I am searching 10 films that contain niobium for a density of states near the Fermi level of 0.894 states/eV per atom, within 0.030 states/eV per atom, calculating one candidate at a time with PBE in VASP.

Here is the mean nearest-neighbour distance of each candidate, as known from earlier work:

| candidate | crystal structure | film | mean nearest-neighbour distance (Å) |
|---|---|---|---|
| NbC(0001) | P6_3/mmc | 4.4 Å | 2.15 |
| NbIrGe(001) | Pnma | 11.2 Å | 2.55 |
| Nb2MnSi6(001) | C222 | 6.5 Å | 2.49 |
| TaNb3(110) | Fm-3m | 4.7 Å | 2.71 |
| TaNb3N4(11-20) | P-6m2 | 7.4 Å | 2.10 |
| NbW2Mo3(010) | Cmm2 | 4.5 Å | 2.57 |
| TaNbW2(010) | – | 9 Å, Nb at the surface | 2.74 |
| NbVN2(11-20) | P3m1 | 4.7 Å | 1.90 |
| NbW4(0001) | R-3m | 4.6 Å | 2.51 |
| Ta5Nb2N7(11-20) | – | 10 Å, Nb at the surface | 2.18 |

From what I have seen before for films that contain niobium, the mean nearest-neighbour distance and the density of states near the Fermi level tend to rise together. I pick candidates on that basis.

Starting with NbW4(0001), I get a density of states near the Fermi level of 1.137 states/eV per atom. The result is above the target, so I picked Ta5Nb2N7(11-20), with a smaller mean nearest-neighbour distance of 2.18 Å. Result: 0.442 states/eV per atom. Linear estimate: mean nearest-neighbour distance about 2.39 Å. Nearest remaining: Nb2MnSi6(001), 2.49 Å. Result: 0.677 states/eV per atom. The search turns up nothing further. What I have so far, together with the rule behind the search, places the wanted mean nearest-neighbour distance between 2.49 Å and 2.51 Å. I have no untried candidate in that range. My closest result remains 0.677 states/eV per atom, for Nb2MnSi6(001).